**Which of the crystals of four elements has the wanted longitudinal speed of sound**

We search 13 crystals of four elements for a longitudinal speed of sound of 3.857 km/s, within 0.100 km/s. Candidates are calculated one by one with PET-OMat-S in UPET. From earlier calculations, the candidates have these volumes per atom:

```
candidate    structure  volume per atom (Å³)
NiGeTeS            R3m                 18.99
TiVIrMo          F-43m                 14.63
MgZn4Te2Se3        R3m                 26.71
FeCuAuPt          Pmm2                 14.49
Ga4InSb2As3       Imm2                 27.41
LaCeAl2Si2        Imm2                 22.20
K2BiSbTe4         C2/m                 37.34
CdCu2PbTe4       I-42m                 31.88
Co3Pd2RuSi3       Amm2                 12.51
TiCrCN              Cm                  9.41
Al5GaIn2As8       Imm2                 24.99
AlCd2AgS4        I-42m                 23.83
Nb3AlCuMo3        Pmm2                 16.21
```

Among crystals of four elements, those with a larger volume per atom mostly have a lower longitudinal speed of sound, according to earlier results. The search follows this.

We start with TiVIrMo, which gives 5.756 km/s.

The value is too high. Next comes MgZn4Te2Se3, whose volume per atom is larger, at 26.71 Å³. It gives 3.921 km/s.

This is the crystal we looked for.